Calculations with Tersoff in LAMMPS were used to find the biaxial strain in the (0001) plane giving SiGe3 (P6_3mc) a volume per atom of 21.67 Å³, within 0.04 Å³. The set of settings was fixed in advance at -2.4, -1.6, -0.8 and 0 %, so runs could be made at these values only.

The run at 0 % came first and gave 21.94 Å³. The result up to this point was too high, and stretching a crystal usually gives it more volume. The search therefore went on with -1.6 %, which gave 21.39 Å³. A straight line through the last two runs reached the target at about -0.79 %. The nearest setting available, -0.8 %, gave 21.66 Å³. With this the target was reached within the tolerance. The search took three runs in total.

The runs were made in the following order.

```
strain (%)  volume per atom (Å³)
0                          21.94
-1.6                       21.39
-0.8                       21.66
```